This section searches for the thickness of a film with (010) faces that brings the ionisation energy of Zn2BeSeS2 (Imm2) to 6.055 eV, within 0.002 eV. All runs use r2SCAN in VASP 6.6.1. Our runs are limited to the settings 5.6, 11.1, 16.7 and 22.2 Å.

The search starts at 5.6 Å, where the result is 5.886 eV. I start at one end of the range, and the result falls short. This leaves settings on one side only. With 11.1 Å, the value becomes 6.048 eV. The last step goes in the right direction but not far enough, so we move on to 22.2 Å. This gives 6.071 eV. The runs at 11.1 Å and 22.2 Å fall on opposite sides of the target. We try 16.7 Å in between and get 6.054 eV. This lies within the tolerance of the target, so the search ends after four runs.